Here the biaxial strain in the (001) plane serves as the setting to be tuned. The goal is a density of 6.784 g/cm³ for Sn4PbTe4Se (I4/mmm), within 0.020 g/cm³, as calculated with PBEsol in VASP. The search is restricted to -1, 0, +1 and +2 %, since runs are possible at these settings alone.

Starting at 0 %, the calculation returns 6.913 g/cm³. The value obtained so far was too high. It is known that stretching a crystal usually lowers its density. The next run therefore used +2 %, on the side this points to. It gave 6.657 g/cm³.

A linear estimate puts the target at roughly +1.0 %. The nearest setting, +1 %, gives 6.783 g/cm³. With this result, the target of 6.784 g/cm³ is met within the tolerance. The search is complete.